# Searching crystals that contain potassium for a target mean nearest-neighbour distance

The aim is to find a crystal among 11 crystals that contain potassium whose mean nearest-neighbour distance is 2.70 Å, accurate to 0.03 Å. Candidates are run one at a time with LDA in GPAW 26.7.0. Below, each candidate is listed with its known mean atomic mass.

| candidate | mean atomic mass (u) |
|---|---|
| KYTe2 (R-3m) | 95.80 |
| KScTi2O6 (Fm-3m) | 27.58 |
| K2WPbF12 (Cmmm) | 43.58 |
| K2Sn2Se5 (C2/c) | 78.94 |
| RbKSn2O3 (R-3m) | 58.57 |
| KLaO2 (R-3m) | 52.50 |
| KLaZr2O6 (I-42m) | 45.64 |
| K2WCl6 (Fm-3m) | 52.75 |
| K2PtSeS (Pmmm) | 76.86 |
| KNbS2 (P6_3/mmc) | 49.03 |
| KSc3VP4 (P-43m) | 38.76 |

Earlier results for crystals that contain potassium show that those with a higher mean atomic mass mostly have a larger mean nearest-neighbour distance, which guides the choice.

The search begins with KNbS2, giving 2.61 Å. This is below the target, so we move to a crystal with a higher mean atomic mass, namely K2WCl6 (52.75 u), which gives 2.55 Å. Contrary to the rule of thumb, K2WCl6 takes us further from the target. The mean atomic mass evidently does not decide everything, and we carry on. Since the value is too low, a crystal with a higher mean atomic mass comes next. That is RbKSn2O3, at 58.57 u, and it yields 2.28 Å. The result for RbKSn2O3 has moved away from the target, against the rule of thumb, so the mean atomic mass is clearly not all that counts. The search continues. Since the value is too low, a crystal with a higher mean atomic mass comes next. That is K2Sn2Se5, at 78.94 u, and it yields 2.69 Å. The result meets the target of 2.70 Å, so this is the crystal we wanted.